**The share of Ti replaced by Mg needed for a target lattice parameter b in TiSi2 (Fddd)**

For TiSi2 (Fddd) we search for the share of Ti replaced by Mg that gives a lattice parameter b of 8.272 Å within 0.005 Å. Each run is an HSE06 calculation in the unnamed code. Calculations can be done at 0, 6.25, 12.5 and 25 %, and at no other setting.

Our first setting is 12.5 %. It gives 8.286 Å.

We are above the target and do not yet know which way to move. So the next run is at 25 %, which gives 8.346 Å.

Wrong direction. So we turn around and try 6.25 %, which gives 8.260 Å.

The search ends without a match. The target of 8.272 Å lies between the results for 6.25 % and 12.5 %, which are neighbouring settings, but neither result is within the tolerance. The closer one is 6.25 %, with 8.260 Å. A straight line between the two results reaches the target at about 9.1 %.